To settle which biaxial strain in its plane yields a minimum direct gap of 1.91 eV for PtSeS (single layer), within 0.01 eV, a series of MS2 calculations was run in GPAW 26.7.0. Runs are available at -0.8, 0, +0.8 and +1.6 % and at no other settings.

The first run, at 0 %, gives 1.93 eV. This result is above the target, and one run alone cannot show which way the setting should move, so the next run is made at +1.6 %, giving 1.81 eV.

The target lies between the results at 0 % and +1.6 %, so the next run is made at +0.8 %, which falls between the two. It gives 1.88 eV. In the end no setting hits the mark. The neighbouring settings 0 % and +0.8 % give results that bracket the target of 1.91 eV, yet neither falls within the tolerance. The closer of the two is 0 %, at 1.93 eV, and a straight line between the two results would reach the target at roughly +0.32 %.

The following table brings all of the runs together, keeping the order in which they were done.

| strain (%) | minimum direct gap (eV) |
|---|---|
| 0 | 1.93 |
| 1.6 | 1.81 |
| 0.8 | 1.88 |